Here we ask which of 11 crystals that contain titanium comes within 0.1000 eV/atom of a formation energy of −0.6532 eV/atom. Calculations with PBEsol in Quantum ESPRESSO 7.5 are run for one candidate after another. The table below gives the mean nearest-neighbour distance for each candidate, taken from earlier calculations.

```
candidate,mean nearest-neighbour distance (Å)
HfTiMoC (P6_3mc),2.3299
TiNb3Al4Ru8 (R-3m),2.6196
Ca2TiMnO6 (Fm-3m),2.0245
TiSi2 (Fddd),2.5223
TiAl3N4 (P-43m),1.9145
TiFeO3 (Cmcm),1.9920
TiSiO4 (P2_1),1.6938
TiAl (Pmmm),2.8068
TiCu (P3m1),2.6194
Ti2Cu3Ag (P3m1),2.6309
Ti3Ta2CN4 (Cm),2.1435
```

Among crystals that contain titanium, a larger mean nearest-neighbour distance usually goes with a higher formation energy, according to earlier results. This helps us decide which candidate to try next. Starting with TiSiO4, we find a formation energy of −2.9322 eV/atom. The result is below the target. We therefore move to a larger mean nearest-neighbour distance and try TiSi2 (2.5223 Å), which gives −0.6714 eV/atom. So this crystal is the one we were searching for, and we can stop here.